## Screening crystals that contain tellurium by density

Which of 13 crystals that contain tellurium had a density of 6.5 g/cm³, within 0.2 g/cm³? We calculated one candidate after another with PBE in VASP. The mean atomic mass was already known for each candidate and is listed below.

| candidate | structure | mean atomic mass (u) |
|---|---|---|
| BeCd3Te4 | Cm | 107 |
| PtTe | wurtzite | 161 |
| In2Te2O | Imm2 | 100 |
| BeCd4Te | P6/mmm | 98 |
| BeCd2Te3 | P1 | 103 |
| SnTe5 | R32 | 126 |
| Cd2Te3 | Pm-3m | 122 |
| PbTeS4 | Amm2 | 77 |
| TeS2 | P6/mmm | 64 |
| CdPb3Te2 | P-4m2 | 165 |
| BeTe | I4_1/amd | 68 |
| Be3TeSe2 | P1 | 52 |
| Cu3As3Te | Pm-3m | 78 |

We relied on a trend seen earlier for crystals that contain tellurium, where those with a higher mean atomic mass mostly also had a higher density.

We started with TeS2, which gave 5.2 g/cm³.

The value fell short of the target, so we moved to a higher mean atomic mass and took In2Te2O (100 u), which gave 5.0 g/cm³.

In2Te2O did not follow the rule of thumb, and its result moved away from the target. The mean atomic mass was clearly not all that mattered, and we kept going. To bring the value up, we picked SnTe5, with a higher mean atomic mass of 126 u, and obtained 6.5 g/cm³.

With this result the crystal was identified, and the search was complete.